## The minimum direct gap of Mg2ZnO3 (P-3m1) as a function of strain along [0001] under uniaxial stress: locating the target

The question for Mg2ZnO3 (P-3m1) is at which strain along [0001] under uniaxial stress its minimum direct gap reaches 3.660 eV, within 0.010 eV. We are answering it with r2SCAN calculations in GPAW. Before these calculations, we relaxed all structures with PBE. We can carry out the calculations at -1, 0, +1 and +2 %, and at no other settings.

At 0 %, the starting point, the result is 3.732 eV.
That is too high, and one run doesn't tell us which way to go, so we tried -1 % next. It gives 3.800 eV.
A linear estimate from the last two runs points to about +1.1 %. The nearest available setting is +1 %, and it gives 3.659 eV.
That is within the tolerance, so the search ends here after three runs.